For Sr2In2O5 (Ima2), I want to know at which strain along [100] under uniaxial stress the minimum direct gap equals 1.01 eV to within 0.01 eV. I run GPAW 26.7.0 with PBE at a series of settings to find out. All structures were relaxed beforehand with r2SCAN, and I kept them fixed for the calculations reported here. I can only run calculations at the following settings: -0.8, 0, +0.8 and +1.6 %.

I started at 0 %, which gives 1.03 eV. The value is above the target, and with a single point I cannot tell which way to move. I tried -0.8 % next and got 1.06 eV. Fitting a line to the last two runs puts the target at about +0.53 %, so I went to +0.8 % as the nearest setting. It gives 1.01 eV. That is close enough to the target of 1.01 eV, and the search ends here.